Among 8 crystals that contain germanium, the search looks for an effective electron mass of 0.45 mₑ, allowing 0.01 mₑ. Each candidate is calculated separately with PBEsol+D3 in SIESTA 5.4.2. Earlier calculations give the band gap of each candidate:

```
candidate   structure  band gap (eV)
MgGeN2         Pna2_1           2.71
Si2GeO6          C222           4.49
SiGe3Sn2N8         Pm           1.21
Ge3Sn3N8           Pm           0.48
MgGeN2           R-3m           2.18
SiGe3O8          Immm           1.91
Si4GeSnN8          Pm           2.68
ZnGeBr6            R3           1.19
```

The choice of the next candidate follows a trend from earlier results for crystals that contain germanium: where the band gap is larger, the effective electron mass is mostly larger as well.

First, Ge3Sn3N8 is calculated. Result: 0.17 mₑ.

Since the value is below the target, the search moves to a larger band gap. ZnGeBr6, at 1.19 eV, yields 0.45 mₑ.

The search ends with this crystal.